At what biaxial strain in the (0001) plane does the mean nearest-neighbour distance of BN (P6_3/mmc) come to 1.445 Å, within 0.001 Å? I answered this with LDA calculations in VASP. Because the available runs cover just -1, -0.5, 0, +0.5 and +1 %, the question can only be answered to the resolution of these settings.

The first run, at 0 %, gives 1.438 Å. It is known that stretching a crystal usually moves its atoms apart. As the result up to this point was too low, this pointed towards +1 %, which gave 1.452 Å.

A linear estimate from the last two runs puts the target at roughly +0.50 %, so the next run was at +0.5 %, the closest setting available. It gives 1.445 Å. The result is within the tolerance of the target, so the search finished after three runs.